We search 13 crystals that contain aluminium for a crystal with a density of 4.409 g/cm³, accepting deviations up to 0.300 g/cm³. Each candidate is calculated separately with PBEsol in VASP.

The candidates are listed below together with their mean atomic mass, which is known beforehand.

| candidate | structure | mean atomic mass (u) |
|---|---|---|
| Zr3Ti3Al2Ni | Amm2 | 58.9 |
| CaAl2S4 | spinel | 31.8 |
| Al3P2N | C222 | 26.2 |
| Al3In3Sb3As2P | Cm | 81.0 |
| Ti3Al | Cu3Au type | 42.6 |
| AlNi6Pd | P4/mmm | 60.7 |
| Y3Al3NiPd2 | P-6 | 68.8 |
| AlGaS3 | Cm | 38.6 |
| AlInAg2W4O16 | P2 | 56.2 |
| Sc2AlN3 | Imm2 | 26.5 |
| AlGa3Sb2As2 | P3m1 | 78.7 |
| AlCuIr | P3m1 | 94.2 |
| AlGa3As2P2 | Cmm2 | 56.0 |

Among crystals that contain aluminium, a higher mean atomic mass has in earlier results mostly gone together with a higher density. The search uses this to decide which candidate to try.

1. As the first candidate we take AlGaS3. Its density comes out at 3.416 g/cm³.
2. To raise the value toward the target, a crystal with a higher mean atomic mass is chosen next: AlGa3As2P2, at 56.0 u, which gives 4.340 g/cm³.

With 4.340 g/cm³, AlGa3As2P2 satisfies the target of 4.409 g/cm³, and the search ends after two runs.